Among 10 films that contain cadmium, one is wanted with a surface energy of 0.389 J/m², give or take 0.030 J/m². The surface energy comes from r2SCAN calculations in the unnamed plane-wave code, run for one candidate at a time. Here are the candidates together with their mean nearest-neighbour distance, as found in earlier calculations.

\begin{tabular}{lrrr}
\hline
candidate & crystal structure & film & mean nearest-neighbour distance (Å) \\
\hline
Cd2Hg2Te3Se(11-20) & R3m & 4.6 Å & 2.700 \\
CdSe(110) & rock salt & 9.9 Å & 2.748 \\
CdSiP2(110) & I-42d & 18.0 Å & 2.313 \\
Mg2CdSeS2(100) & Cmc2\_1 & 6.2 Å & 2.421 \\
CdGeN2(010) & Pna2\_1 & 10.3 Å & 1.921 \\
Zn4CdTeSe4(100) & Imm2 & 8.2 Å & 2.449 \\
CdHg2Se2S(100) & Cmc2\_1 & 19.2 Å & 2.585 \\
GaCdSbSe(11-20) & R3m & 6.5 Å & 2.535 \\
ScInCdO4(11-20) & R3m & 3.5 Å & 2.045 \\
Cs4CdAsP(11-20) & R3m & 9.3 Å & 3.066 \\
\hline
\end{tabular}

The choice here is guided by earlier results for films that contain cadmium, where a larger mean nearest-neighbour distance has mostly come with a lower surface energy.

A first calculation for Mg2CdSeS2(100) yields a surface energy of 0.625 J/m².

To bring the value down, a crystal with a larger mean nearest-neighbour distance is needed. CdHg2Se2S(100), with a mean nearest-neighbour distance of 2.585 Å, gives 0.167 J/m².

From a straight line through the last two points, the target corresponds to a mean nearest-neighbour distance of roughly 2.506 Å. Among the remaining crystals, GaCdSbSe(11-20) with 2.535 Å comes closest. It gives 0.455 J/m².

Here the search comes to an end. Going by the rule that guided it and the results in hand, the crystal being sought would have a mean nearest-neighbour distance between 2.535 Å and 2.585 Å. None of the candidates still untried falls there. For reference, the closest result was 0.455 J/m², obtained for GaCdSbSe(11-20).